### Screening crystals that contain lithium by bulk modulus

Our task is to find, among 14 crystals that contain lithium, a crystal with a bulk modulus of 142.3 GPa, within 5.0 GPa. Each candidate gets its own PBEsol calculation in VASP.

We know the volume per atom of every candidate from earlier calculations. The table shows them.

\begin{tabular}{lrr}
\hline
candidate & structure & volume per atom (Å³) \\
\hline
Li2HfN2 & P-3m1 & 9.75 \\
Li4H8Br3ClO4 & Pm & 11.86 \\
Cs2LiAlH6 & Fm-3m & 14.33 \\
Li2InCu & Heusler & 14.85 \\
LiAlSi & P4/nmm & 17.45 \\
LiGaF4 & P-43m & 12.57 \\
LiBiO3 & R-3c & 11.99 \\
Li6PIO5 & F-43m & 11.36 \\
RbLiS & P4/nmm & 22.86 \\
KLiMnS2 & I-4m2 & 20.78 \\
Li2ZrWO6 & P4/m & 11.62 \\
KLiS & P4/nmm & 21.02 \\
Li3N & P6\_3/mmc & 8.43 \\
NaLiN2O6 & R-3 & 10.80 \\
\hline
\end{tabular}

For crystals that contain lithium, earlier results tell us something useful: when the volume per atom is larger, the bulk modulus is mostly lower. So we let the volume per atom steer the search. We begin with LiBiO3 and get 115.8 GPa. The result is below the target, so we go for a smaller volume per atom. With Li2HfN2, at 9.75 Å³, we get 144.2 GPa. Here we find it: this is the crystal we are after.